For TiSnS4 (P3m1) we ask which pressure gives a lattice parameter c of 11.26 Å within 0.02 Å. The answer comes from a series of PBE+D3(BJ) calculations carried out in VASP. Only 0, 0.5, 1, 1.5 and 2 GPa can be chosen as settings for a run.

The first run, at 1.5 GPa, gives 11.18 Å. The current value is too low, and since pressure usually shortens the lattice parameters, we choose 1 GPa for the next run. It yields 11.26 Å. Since this lies within the tolerance, we stop here.